## Finding the pressure at which MgZnIN (R3m) reaches a target change in volume per atom

Calculations with PBE+D3 in SIESTA 5.4.2 are used to find the pressure at which the change in volume per atom of MgZnIN (R3m) equals -11.053 % to within 0.500 %. Within this work, runs are possible at 4, 8, 12 and 16 GPa and at no other settings.

A first run is made at 16 GPa and gives -13.702 %.

Because the opening run already used the outermost setting and came out too low, the search could move in one direction only. The next run used 12 GPa, with the result -11.224 %. With this value inside the tolerance, the search is complete after two runs.